Which of 11 crystals that contain gallium has a band gap of 1.45 eV, within 0.10 eV? The band gap is calculated with LDA in the unnamed plane-wave code for one candidate at a time.

The table below summarises the mean nearest-neighbour distance of the candidates, known from earlier calculations.

| candidate | structure | mean nearest-neighbour distance (Å) |
|---|---|---|
| Ga2BP3 | Cc | 2.084 |
| GaFe2BiO6 | R3 | 1.944 |
| GaN | P-6m2 | 1.833 |
| GaN | P4_2/mnm | 1.899 |
| GaBi | R-3m | 3.158 |
| ScAl2GaO6 | R3 | 1.882 |
| Y2Ga8Co | P4/mmm | 2.687 |
| GaBi | CsCl type | 3.138 |
| YScAl3GaN6 | C2 | 2.039 |
| GaS | R-3m | 2.312 |
| ScGaO3 | P6_3/mmc | 1.946 |

The choice is guided by earlier results for crystals that contain gallium: in these, a larger mean nearest-neighbour distance mostly comes with a smaller band gap.

First comes GaBi (CsCl type), with a band gap of 0.00 eV. Since the result is too low, the next candidate has a smaller mean nearest-neighbour distance. This is Y2Ga8Co, at 2.687 Å, and it gives 0.00 eV. Next, because the value is too low, comes GaS, whose mean nearest-neighbour distance of 2.312 Å is smaller. Its result is 1.40 eV. Since this is within the tolerance of the target value, this crystal is the one that was looked for, found after three runs.